# The biaxial strain in the (001) plane at which HfSnO4 (Cmmm) attains a given density

The question is at which biaxial strain in the (001) plane the density of HfSnO4 (Cmmm) reaches 8.08 g/cm³, within 0.01 g/cm³. Calculations with PBEsol in ABINIT 10.8.3 provide the answer. Only the settings -1, -0.5, 0, +0.5 and +1 % can be examined, as the runs are restricted to these values.

A first run at 0 % produces 8.13 g/cm³. It is known that stretching a crystal usually lowers its density. As the result so far was too high, the search continued with +0.5 %, yielding 8.07 g/cm³. This is close enough to the target of 8.08 g/cm³, and the search ended after two runs.